We seek the pressure at which SrGeO3 (R32) has a lattice parameter c of 13.5454 Å, to within 0.0400 Å, and we use PBE in VASP 6.6.1 to find it. Our calculations admit no settings other than 0, 5, 10, 15 and 20 GPa.

A first calculation at 0 GPa returns 13.7779 Å. So far the value is too high. Given that pressure usually shortens the lattice parameters, the search turns to 5 GPa, where the calculation yields 13.5618 Å. Here the result reaches the target of 13.5454 Å within the tolerance, and the search ends.